### Searching among films that contain titanium for a given electron affinity

Candidates from a set of 12 films that contain titanium are calculated in turn, with PBE in SIESTA 5.4.2, until one has an electron affinity within 0.100 eV of 2.816 eV. The crystal structures were relaxed beforehand with PBEsol. The band gap of each candidate is known from earlier calculations and is listed below.

```
candidate          crystal structure                    film  band gap (eV)
Sr2ZrTiO6(100)                  I4/m                  11.2 Å          3.021
SrCaTi2O6(100)                 I-42m                   8.1 Å          2.485
TiSiC2(11-20)                    R3m                   9.5 Å          0.761
HfTiO4(001)                     P2_1                   5.1 Å          2.867
MgTiO3(0001)                       –  9 Å, Mg at the surface          3.675
Ti2SnBrN3(110)                P4/mmm                   4.3 Å          0.381
MgTiAu2Ge2(11-20)                R3m                   4.3 Å          0.245
TiGeO4(001)                  P-42_1m                   5.9 Å          2.798
TiCdCu2S4(100)                 I-42m                   8.2 Å          0.561
Sr2HfTiO6(100)                  I4/m                   8.4 Å          3.003
TiO2(001)                   I4_1/amd                  12.0 Å          1.385
TiWO5(100)                    Pmn2_1                   7.6 Å          2.062
```

Earlier results for films that contain titanium show that those with a larger band gap mostly have a smaller electron affinity. This guides the choice.

1. For the first candidate, TiO2(001), the calculated electron affinity is 4.560 eV.
2. To bring the value down, a candidate with a larger band gap is taken: Sr2ZrTiO6(100), at 3.021 eV. The result is 2.780 eV.

The search is complete. This crystal is the one that was looked for.